I sought the pressure at which the mean nearest-neighbour distance of CsBiF4 (R-3m) reaches 2.407 Å within 0.003 Å, using PBEsol calculations in VASP 6.6.1. Calculations can be carried out only at the following settings: 0, 1.5, 3 and 6 GPa.

The initial calculation at 6 GPa resulted in 2.368 Å. The value obtained so far was too low. Since pressure usually brings the atoms closer together, I chose 1.5 GPa as the next setting, which gave 2.405 Å. With this value inside the tolerance, I stopped the search after two runs in total.